### Which of the crystals that contain fluorine has the required minimum direct gap?

Worked exercise: from a list of 12 crystals that contain fluorine, identify one with a minimum direct gap of 5.9 eV, give or take 0.2 eV. The calculations use WC in Quantum ESPRESSO and are done one by one. It should be borne in mind that the atomic positions and cell shapes come from a prior relaxation with PBE. The known mean atomic masses of the candidates are these.

```
candidate     structure  mean atomic mass (u)
K2Au2I3F3          Fmm2                 90.98
SrMgF4           Pmn2_1                 31.32
CaF2           fluorite                 26.02
MgPbF4           Pmn2_1                 51.25
Cs2HF              R-3m                 71.46
RbAsF6              R-3                 34.30
PtF4               Fdd2                 54.21
Cd3Br2Cl2F2        Fmmm                 67.33
CsTlAs2F12          P-1                 44.69
BaHfO2F2            R3m                 64.30
Cs2GaTlCl3F3        R3m                 70.33
Cs2GaTlI3F3         R3m                 97.76
```

Earlier results for crystals that contain fluorine show that those with a higher mean atomic mass mostly have a smaller minimum direct gap. We use this to guide the choice. We begin with MgPbF4, and its minimum direct gap is found to be 4.6 eV. Too low, so a lower mean atomic mass is wanted. We take RbAsF6 (34.30 u), which yields 5.2 eV. The result is below the target. The next candidate should have a lower mean atomic mass, and CaF2, at 26.02 u, gives 7.2 eV. The straight line through the last pair of results reaches the target at a mean atomic mass of about 31.40 u. We therefore take SrMgF4, whose mean atomic mass is 31.32 u, and find 5.9 eV. This crystal is therefore the one we wanted, found after four runs.